## Screening crystals that contain lanthanum by their c-axis Drude plasma energy

Suppose we want a crystal with a c-axis Drude plasma energy of 2.534 eV, give or take 0.100 eV, among 14 crystals that contain lanthanum. We calculate the c-axis Drude plasma energy of the candidates one by one with PBEsol, using the unnamed code. The following table gives, for each candidate, the volume per atom found in earlier calculations.

| candidate | structure | volume per atom (Å³) |
|---|---|---|
| LaNi2P2 | I4/mmm | 14.9 |
| LaRh2Si2 | I4/mmm | 17.1 |
| La2C | R-3m | 26.6 |
| LaRh3B2 | P6/mmm | 13.4 |
| LaIn2 | P6_3/mmc | 27.1 |
| LaRh2Ge2 | I4/mmm | 18.2 |
| LaRh2B2C | I4/mmm | 12.7 |
| LaPd2 | P6/mmm | 21.7 |
| LaAl2Sb2 | P-3m1 | 26.1 |
| La3Sb2S | P-3m1 | 30.4 |
| LaGaRu | P4/nmm | 22.1 |
| LaAl4 | I4/mmm | 20.8 |
| LaCu2 | P6/mmm | 19.8 |
| La2CdCu | P4/mmm | 25.7 |

Our choice was guided by earlier results for crystals that contain lanthanum, which show that those with a larger volume per atom mostly have a lower c-axis Drude plasma energy. The calculation for LaCu2, the first candidate, gives 4.295 eV. That lies above the target, so we move to La2C, which has a larger volume per atom of 26.6 Å³. The calculation gives 2.550 eV. This crystal fulfils the target of 2.534 eV. It is the one we were looking for, found after two runs.